The aim is to find the share of S replaced by Se at which the volume per atom of CoS2 (Pa-3) reaches 14.829 Å³, within 0.100 Å³. This is determined by calculations with SevenNet-0 in SevenNet 0.13.0. The set of admissible settings is restricted to 0, 37.5, 62.5, 87.5 and 100 %.

An initial calculation at 62.5 % yields 15.572 Å³. This is too high. Since a single run does not show in which direction to move, a second run is made at 0 %, giving 13.912 Å³. From the last two points, a linear estimate puts the target at roughly 35 %. Using 37.5 %, the nearest available setting, the calculation gives 14.837 Å³. The deviation from 14.829 Å³ is within the tolerance. The search is therefore complete after three runs.